# Target lattice thermal conductivity at 300 K of CdS (zinc blende): search over pressure

Sought: the pressure at which CdS (zinc blende) has a lattice thermal conductivity at 300 K of 12.3 W/(m K), within 0.2 W/(m K). Calculated with PBEsol in GPAW 26.7.0. The available settings are limited to 0, 0.5, 1 and 2 GPa.

Starting at 0 GPa gives 15.9 W/(m K). The result of the first run, made at an end of the range, is too high. Only settings on one side are left, and 1 GPa comes next, giving 14.2 W/(m K). A linear estimate through the last two results gives about 2.12 GPa. Nearest available is 2 GPa: 12.2 W/(m K). This meets the target within the tolerance. The search ends after three runs.

The runs, in the order in which they were carried out, are as follows.

```
pressure (GPa)  lattice thermal conductivity at 300 K (W/(m K))
0                                                          15.9
1                                                          14.2
2                                                          12.2
```